This part records a search among 9 films with (100) faces for an ionisation energy of 5.87 eV, within 0.10 eV. Each candidate was calculated on its own with PBE in VASP 6.6.1.

Earlier calculations give the mean nearest-neighbour distance for all candidates. I list them below.

| candidate | crystal structure | film | mean nearest-neighbour distance (Å) |
|---|---|---|---|
| KMgAs(100) | P4/nmm | 4.6 Å | 2.812 |
| Sc5AlN6(100) | C2/m | 14.1 Å | 2.135 |
| In3Sb2P(100) | I-4m2 | 9.1 Å | 2.716 |
| In5SbAs2P2(100) | Imm2 | 6.6 Å | 2.628 |
| GaIn4As3P2(100) | Imm2 | 4.2 Å | 2.522 |
| AlGa2P2N(100) | Imm2 | 7.3 Å | 2.127 |
| GaInP2(100) | Pmn2_1 | 4.0 Å | 2.364 |
| InB2Sb3(100) | Imm2 | 3.9 Å | 2.333 |
| GaAlN2(100) | Pmn2_1 | 6.3 Å | 1.849 |

For films with (100) faces, the earlier data suggest a pattern: the mean nearest-neighbour distance and the ionisation energy mostly move in opposite directions. So when I needed a lower ionisation energy, I looked at candidates with a larger mean nearest-neighbour distance.

1. The search began with GaIn4As3P2(100), which gave an ionisation energy of 5.15 eV.
2. Since the result was too low, the next candidate needed a smaller mean nearest-neighbour distance. I chose InB2Sb3(100), with 2.333 Å, and got 4.77 eV.
3. Against the rule of thumb, InB2Sb3(100) took the value further from the target. The mean nearest-neighbour distance evidently does not decide everything, but I continued the search. Since the result was too low, the next candidate needed a smaller mean nearest-neighbour distance. I chose AlGa2P2N(100), with 2.127 Å, and got 5.13 eV.
4. That is too low, so I moved to a crystal with a smaller mean nearest-neighbour distance: GaAlN2(100), at 1.849 Å. It gave 5.84 eV.

That matches the target of 5.87 eV within the tolerance, which makes this crystal the one sought. The search took four runs.